# Crystals of three elements: selection by extinction coefficient at 193 nm

Task: find which of 12 crystals of three elements has an extinction coefficient at 193 nm of 0.4, within 0.1. Extinction coefficient at 193 nm calculated one candidate at a time with PBEsol in VASP.

Candidates with their band gap, as calculated before:

| candidate | band gap (eV) |
|---|---|
| LaTeO (Cmce) | 0.0 |
| Mg5ZnO6 (P-6m2) | 2.6 |
| TiSnH6 (Fm-3m) | 0.0 |
| Cd3Te2Se (I4/mmm) | 0.0 |
| MgSiO3 (R-3) | 6.0 |
| NaNbO3 (P4mm) | 1.7 |
| Fe2CoGe (F-43m) | 0.0 |
| Li3BiO4 (I-43m) | 1.2 |
| In12FeOs3 (Amm2) | 0.2 |
| GaIn3S6 (P1) | 1.1 |
| CdHg3S4 (Pm-3m) | 0.0 |
| Mn4Ga5Ni (P4/mmm) | 0.0 |

For crystals of three elements, earlier results give a trend: where the band gap is larger, the extinction coefficient at 193 nm is mostly lower. The choice of candidates follows this.

1. Run 1, Fe2CoGe: extinction coefficient at 193 nm 1.9.
2. Too high, so the search moves to a larger band gap. Mg5ZnO6, with 2.6 eV, gives 0.4.

This is the crystal sought. Search closed.